Among 14 crystals of four elements, I looked for one with an effective electron mass of 0.67 mₑ, within 0.06 mₑ, calculating the effective electron mass with PBEsol in SIESTA for one candidate at a time. For each candidate, the band gap has been calculated previously and is given in the following table.

| candidate | band gap (eV) |
|---|---|
| MgZnSn2O6 (Cm) | 1.3 |
| YScGaN3 (Cm) | 2.5 |
| La2ScAlO6 (I4/m) | 3.5 |
| Sc6AlInN8 (C2/m) | 0.5 |
| ScGaIn6O12 (R3) | 1.7 |
| LaAl2BiO6 (R32) | 2.7 |
| ScCdPS (R3m) | 1.9 |
| In2Ag2TeS3 (C2) | 0.3 |
| MgCdHgSe3 (P3m1) | 0.4 |
| CaZnCdO3 (P3m1) | 0.6 |
| GaInHgTe4 (I-4) | 0.7 |
| BaSrZr2O6 (I-42m) | 3.5 |
| Cs2TiBr3Cl3 (R3m) | 1.6 |
| Ba2LaNbO6 (Pmm2) | 2.4 |

To choose the next candidate, I relied on earlier results for crystals of four elements: those with a larger band gap mostly show a larger effective electron mass.

The search began with Sc6AlInN8, which gave 0.27 mₑ. To bring the value up, the next crystal needed a larger band gap. I took MgZnSn2O6, with 1.3 eV, and the result was 0.23 mₑ. With MgZnSn2O6 the result moved the wrong way, contrary to expectation from the band gap. Other factors evidently play a part, and I carried on with the search. To bring the value up, the next crystal needed a larger band gap. I took ScCdPS, with 1.9 eV, and the result was 0.25 mₑ. This value is too low. A larger band gap was called for, so I chose LaAl2BiO6, at 2.7 eV, which gave 0.30 mₑ. The result being too low, the next candidate was La2ScAlO6, which has a larger band gap (3.5 eV). It gave 0.66 mₑ. This is the crystal I was looking for, so the search ends here.